The aim is to find, among 13 crystals of three elements, one with a band gap of 2.326 eV within 0.090 eV. Candidates are calculated one after the other with PBE in PySCF. Structural relaxation was done separately, with PBEsol, before these calculations.

For all candidates, the mean atomic mass is known in advance:

\begin{tabular}{lrr}
\hline
candidate & structure & mean atomic mass (u) \\
\hline
TiNiGe & Pnma & 59.73 \\
ZrTiO4 & P-4m2 & 33.85 \\
Al2CO & P-6m2 & 20.49 \\
ZrHfC2 & P4/mmm & 73.43 \\
LaAg3B2 & P6/mmm & 80.69 \\
KLiTe2 & P6\_3/mmc & 75.31 \\
InCu2Au & P3m1 & 109.72 \\
ZrCdO3 & R32 & 50.33 \\
AlIn2As3 & C222\_1 & 80.23 \\
ScPdSb & half-Heusler & 91.05 \\
ZrSnO3 & cubic perovskite & 51.59 \\
AlIn3P4 & P-4m2 & 61.92 \\
Cs2HgS2 & Pbam & 106.11 \\
\hline
\end{tabular}

Since earlier results for crystals of three elements mostly pair a higher mean atomic mass with a smaller band gap, the candidates are chosen accordingly.

1. The search begins with ScPdSb. Its band gap is 0.319 eV.
2. This is too low, so a crystal with a lower mean atomic mass is next: ZrTiO4, with a mean atomic mass of 33.85 u. It gives 2.370 eV.

This crystal satisfies the tolerance and is the one looked for, and the search concludes after two runs.